Matching a target transverse speed of sound within a set of crystals that contain indium

The task is to identify which of 11 crystals that contain indium has a transverse speed of sound of 2.75 km/s, within 0.08 km/s. The transverse speed of sound is calculated with MACE-MPA-0+D3(BJ) in MACE, one candidate at a time.

Known values of the mean atomic mass are listed for each candidate in the table below.

| candidate | structure | mean atomic mass (u) |
|---|---|---|
| LiInS2 | R-3m | 46.5 |
| GaIn3As3P | Amm2 | 83.7 |
| Al3In3Sb4As2 | Cm | 88.5 |
| In6SbAs4P | Cm | 95.1 |
| In5SbAs2P2 | I-4m2 | 90.8 |
| LaIn2SbO6 | P-3m1 | 58.6 |
| Y7ScIn4N12 | I4/mmm | 53.9 |
| AlInCu2O4 | C2/m | 41.6 |
| Sc8Al2GaInN12 | P-1 | 31.9 |
| In2GeSnO7 | Cm | 48.5 |
| AlGaIn3Sb5 | R3m | 105.0 |

Since earlier results for crystals that contain indium show a lower transverse speed of sound mostly where the mean atomic mass is higher, the candidates are chosen with this in view.

The first calculation, for AlGaIn3Sb5, gives 1.90 km/s.

This is too low, so a crystal with a lower mean atomic mass is taken next. The choice is GaIn3As3P, with a mean atomic mass of 83.7 u, and it gives 2.11 km/s.

The value is below the target. A lower mean atomic mass is therefore sought, and LaIn2SbO6 (58.6 u) is calculated next, giving 2.72 km/s.

It is thus the crystal that was sought, and the search ends here.